This brief seeks the pressure that brings the band gap of Al3B5N8 (Pmm2) to 3.661 eV within 0.030 eV, using HSE06@PBE in GPAW 26.7.0. The crystal structures had been relaxed beforehand with rev-vdW-DF2. The choice of setting is confined to 0, 2, 4 and 8 GPa.

The first run, at 0 GPa, gives 4.265 eV. An extreme setting was tried first and gave too high a value. The remaining options all lie on one side, so 4 GPa comes next: 3.877 eV. The straight line through the two most recent runs meets the target at about 6.2 GPa. At 8 GPa, the nearest setting, the result is 3.676 eV. This is within the tolerance, so the search ends.